### Finding the strain along [100] under uniaxial stress that gives Al2GaN3 (Cm) a target band gap

The aim is to find the strain along [100] under uniaxial stress that brings the band gap of Al2GaN3 (Cm) to 2.936 eV, with a tolerance of 0.010 eV. Runs were done with PBE in VASP. Only a fixed set of settings can be used for the runs, namely 0, +1, +2 and +3 %.

Starting at 0 %, the result is 3.149 eV. The first run was made at an extreme of the available settings, and its result was too high. Only settings on one side therefore remain, so +1 % was tried next. This gave 3.079 eV.

A linear estimate from the last two runs puts the target at about +3.0 %. The closest setting available, +3 %, was used and gives 2.931 eV. The target of 2.936 eV is thus met within tolerance, and the search stops here.